Among 16 crystals that contain aluminium, one with a longitudinal speed of sound of 6.016 km/s, within 0.200 km/s, is sought. Each candidate gets a separate MACE-MPA-0 calculation in MACE. Earlier calculations give the volume per atom of each candidate:

```json
[
  {"candidate": "AlGa2InSbAs3", "structure": "Cm", "volume per atom (Å³)": 26.5},
  {"candidate": "ZrHf3Al12", "structure": "Amm2", "volume per atom (Å³)": 17.0},
  {"candidate": "Al2Ga4As5P", "structure": "P3m1", "volume per atom (Å³)": 23.2},
  {"candidate": "NbAlO4", "structure": "Cmmm", "volume per atom (Å³)": 10.7},
  {"candidate": "Al2InBAs4", "structure": "Cm", "volume per atom (Å³)": 22.6},
  {"candidate": "Al3GaInN5", "structure": "R3m", "volume per atom (Å³)": 11.8},
  {"candidate": "Al3SbAs2", "structure": "Cmcm", "volume per atom (Å³)": 20.0},
  {"candidate": "Al8Cu3Ru", "structure": "C2", "volume per atom (Å³)": 15.1},
  {"candidate": "TiAl2Ni", "structure": "Heusler", "volume per atom (Å³)": 13.8},
  {"candidate": "Al2InAs3", "structure": "Cm", "volume per atom (Å³)": 25.3},
  {"candidate": "ZrAlNi2", "structure": "P6_3/mmc", "volume per atom (Å³)": 14.7},
  {"candidate": "Al5Ni2Pt2Ir", "structure": "Cm", "volume per atom (Å³)": 14.8},
  {"candidate": "MgAlGa3CdSe8", "structure": "R3m", "volume per atom (Å³)": 23.5},
  {"candidate": "Al3GaO6", "structure": "R3", "volume per atom (Å³)": 9.0},
  {"candidate": "AlGa4N5", "structure": "C2/m", "volume per atom (Å³)": 9.5},
  {"candidate": "Al2In4Sb3P3", "structure": "P3m1", "volume per atom (Å³)": 29.1}
]
```

Within crystals that contain aluminium, earlier results indicate that the longitudinal speed of sound is mostly lower where the volume per atom is larger. This guides which candidate comes next.

The first run, on AlGa4N5, yields 7.532 km/s. A larger volume per atom should lower the result, so Al5Ni2Pt2Ir (14.8 Å³) follows and gives 5.058 km/s. Drawing a straight line through the two latest points gives a volume per atom near 12.7 Å³, so Al3GaInN5 (11.8 Å³) is next. It gives 7.911 km/s. By a linear estimate from the last two results, the target lies near a volume per atom of 13.8 Å³. The closest candidate left is TiAl2Ni (13.8 Å³), which yields 6.861 km/s. Too high, so the search moves to a larger volume per atom and takes ZrAlNi2 (14.7 Å³), which yields 6.058 km/s. With this result, the crystal sought is found after five runs.